The task is to find the strain along [0001] under uniaxial stress at which Cs4Au6S5 (P31m) has a volume per atom of 32.230 Å³, to within 0.009 Å³. Each run uses PBEsol in VASP. Runs can only be done at 0, +0.5, +1 and +1.5 %. Nothing in between is available.

At +1 %, the first calculation yields 32.344 Å³. So far the result is too high. It is known that stretching a crystal usually gives it more volume. This points to +0.5 % as the next setting, and it gives 32.285 Å³.

A straight line through the last two runs reaches the target at about +0.03 %. The nearest available setting is 0 %, which gives 32.224 Å³. This lies within the tolerance, and the search ends.